Data for ScZnInO4 (R3m): uniaxial stress against strain along [1-100] under uniaxial stress

For ScZnInO4 (R3m), the strain along [1-100] under uniaxial stress is to be found at which the uniaxial stress equals 3.2 GPa to within 0.4 GPa. The question is answered by calculations with MACE-MPA-0+D3(BJ), using MACE 0.3.16. No settings other than -3, -1.5, +1.5 and +3 % were considered in the calculations.

A first run is made at −3 %. It gives −3.7 GPa. The next run used −1.5 %, which gave −1.9 GPa. This setting was chosen on the side indicated by physics, since more stretching needs more tensile stress and the preceding value was too low. A linear estimate through the last two results gives about +2.7 %. The closest available setting, +3 %, is used next and yields 4.0 GPa. The results at −1.5 % and +3 % bracket the target. A run at +1.5 %, in between, gives 2.0 GPa. The closest result, 4.0 GPa, was obtained with +3 %, but it lies outside the tolerance, as does the result for the other neighbouring setting. Of the two settings, +1.5 % and +3 %, neither reaches 3.2 GPa, which lies between their results. Linear interpolation gives about +2.4 %.